For MgGeO3 (R-3), the thickness of a film with (0001) faces is varied until the electron affinity is within 0.004 eV of 2.018 eV. The runs use PBEsol in GPAW. No runs can be made at settings other than 4.6, 9.2, 13.8 and 18.3 Å.

A first run at 9.2 Å yields 2.009 eV. Since the result is too low and the direction of change is unknown from one point, a run at 18.3 Å is added. It yields 2.019 eV. With this result the target of 2.018 eV is met within the tolerance, after two runs in total.